Calculations with PBEsol in VASP 6.6.1 are used to find the strain along [110] under uniaxial stress at which TiZn3 (Cu3Au type) attains a volume per atom of 14.304 Å³, to within 0.005 Å³. Runs can be carried out at -1, 0, +1 and +2 %, and at no other setting.

The first run, at 0 %, gives 14.338 Å³. It is known that stretching a crystal usually gives it more volume. As the result so far is too high, the search moves to -1 %, where the value is 14.306 Å³. The result therefore matches the target of 14.304 Å³ within the tolerance, and no further runs are needed.